The question here is at which pressure the density of Fe2GeP (P-6m2) reaches 7.17 g/cm³, within 0.02 g/cm³. We answer it with vdW-DF-C09 calculations in SIESTA 5.4.2. The available settings are limited to 0, 2.5, 5, 7.5 and 10 GPa.

Starting at 0 GPa, the result is 7.11 g/cm³.

Our current value is too low, and pressure raises the density. The search therefore moves to 5 GPa, which gives 7.30 g/cm³.

The last two runs, joined by a straight line, put the target at roughly 1.6 GPa. At 2.5 GPa, the closest setting to that, the result is 7.20 g/cm³.

No setting reaches the target. The settings 0 GPa and 2.5 GPa are neighbours, and the target of 7.17 g/cm³ lies between their results, but neither result is within the tolerance. The closer one is 2.5 GPa, with 7.20 g/cm³. A straight line between the two results would reach the target at about 1.7 GPa.